For LaYAl2O6 (P4/mmm), the strain along [001] under uniaxial stress is sought at which the volume per atom comes to 10.492 Å³, within 0.009 Å³. Each run is a calculation with PBEsol in SIESTA. The set of settings at which calculations were possible is limited to -1.6, -0.8, 0, +0.8 and +1.6 %.

The search begins at 0 %, where the value obtained is 10.405 Å³.

Given that the present result is too low, and given that stretching a crystal usually gives it more volume, the appropriate next setting is +0.8 %. It gives 10.448 Å³.

The last two results, joined by a straight line, indicate a setting of about +1.62 %. The next run uses the closest available value, +1.6 %, and gives 10.492 Å³.

This lies within the tolerance around the target of 10.492 Å³, and the search ends after three runs.

For reference, the table below lists every run discussed so far, arranged in the order of execution.

```
strain (%)  volume per atom (Å³)
0                         10.405
0.8                       10.448
1.6                       10.492
```